## Finding the pressure that gives Ni2Ge (P6_3/mmc) the desired lattice parameter a

The search described below seeks the pressure at which Ni2Ge (P6_3/mmc) has a lattice parameter a of 3.9634 Å, within 0.0020 Å, with every run done with r2SCAN in VASP. Runs are available at 0, 1.5, 3, 4.5 and 6 GPa and at no other settings, which means the setting in question can only be one of these.

The initial run is made at 0 GPa and gives 3.9801 Å.

It is known that pressure usually shortens the lattice parameters. With the current value too high, this pointed the search toward 3 GPa, and the run there gave 3.9632 Å.

Since the value is within the tolerance, the search ends at this run, having used two runs in total.

Interpolated between the runs, the setting for exactly 3.9634 Å comes to about 2.96 GPa.